Biaxial strain in the (100) plane and the effective hole mass of ZrO2 (Pca2_1)

We seek the biaxial strain in the (100) plane at which ZrO2 (Pca2_1) has an effective hole mass of 1.40 mₑ, within 0.03 mₑ. The answer comes from PBE calculations in VASP. We can compute results at 0, +1, +2 and +3 %, and at no other setting.

The first run, at 0 %, gives 1.92 mₑ. The search started from an extreme setting. That run gave a value that was too high. All remaining settings therefore lie on one side. The next choice was +2 %, which gave 1.83 mₑ.

This moved toward the target, but not far enough. We go further, to +3 %. The result is 1.38 mₑ. The value falls within the tolerance. The search took three runs in all.